**The band gap of BiSb3Te5Se (single layer) as a function of the strain along the line at right angles to a shortest lattice vector under uniaxial stress**

A search was made for the strain along the line at right angles to a shortest lattice vector under uniaxial stress at which the band gap of BiSb3Te5Se (single layer) equals 0.48 eV to within 0.01 eV, using LDA as implemented in CP2K 2026.2. The underlying structures are those obtained from an earlier relaxation with r2SCAN. Only the settings 0, +1, +2 and +4 % can be examined, as the runs are restricted to these values.

A first run at 0 % produces 0.65 eV. With the first run placed at one end of the range of settings and its result too high, the remaining candidates all lay on one side, and the following run, at +1 %, gave 0.61 eV. A linear estimate based on the two most recent runs places the target near +4.2 %, so the next calculation is made at +4 %, the closest available setting. It yields 0.49 eV. That result falls within the tolerance, which brought the search to an end.